Exercise: the mean nearest-neighbour distance of ZrHfO4 (P-4m2) as a function of the biaxial strain in the (001) plane

The task in this exercise is to find the biaxial strain in the (001) plane that brings the mean nearest-neighbour distance of ZrHfO4 (P-4m2) to 2.0613 Å, to within 0.0007 Å, using PBE as implemented in VASP 6.6.1. Calculations are available only at the following settings: -1.5, -1, -0.5 and 0 %.

Starting at -1.5 %, the calculation yields 2.0567 Å. So far the result is too low. We know that stretching a crystal usually moves its atoms apart. Following that, the next run uses -0.5 % and yields 2.0667 Å. Next, a straight line through the two latest points suggests about -1.04 %. The nearest available choice, -1 %, yields 2.0617 Å. That value lies close enough to the target of 2.0613 Å, and the search stops after three runs.